**Searching crystals that contain titanium for a given maximum zone-centre phonon frequency without LO shift**

This entry searches 17 crystals that contain titanium for a maximum zone-centre phonon frequency without LO shift of 278 cm⁻¹ within 20 cm⁻¹, calculating one candidate at a time by PET-MAD-S 1.6 in UPET 0.3.1. I list the bulk modulus of each candidate as found in earlier calculations.

| candidate | structure | bulk modulus (GPa) |
|---|---|---|
| TiVSiGe | Pm | 132 |
| TiCu2HgTe4 | I-42m | 52 |
| TiO2 | I4_1/amd | 182 |
| ZrTi3Si4 | Cc | 136 |
| TiVGe2 | R-3m | 109 |
| HfTi3CN3 | R3m | 235 |
| HfTiH4 | R-3m | 127 |
| ScTi2N3 | Immm | 247 |
| Ti3Nb2Al3 | P6_3/mcm | 116 |
| TiTaMo2 | P2/m | 160 |
| Ti3VC2N2 | Cm | 268 |
| TiGeO4 | Cmmm | 227 |
| TiWSi4 | F222 | 172 |
| TiNbAl6 | Cmmm | 110 |
| TiMoN2 | R3m | 216 |
| TiCu4Ag | F-43m | 132 |
| TiAl | P4/mmm | 114 |

The choice is guided by a trend seen earlier for crystals that contain titanium. Where the bulk modulus is higher, the maximum zone-centre phonon frequency without LO shift is mostly higher as well. The first candidate is Ti3Nb2Al3, and its maximum zone-centre phonon frequency without LO shift comes out as 387 cm⁻¹. Too high. I therefore pick TiVGe2, whose bulk modulus is lower at 109 GPa, and obtain 311 cm⁻¹. Since the result lies above the target, I choose a candidate with a lower bulk modulus. It is TiCu2HgTe4 (52 GPa), and the result is 279 cm⁻¹. This crystal meets the target of 278 cm⁻¹, so the search ends here.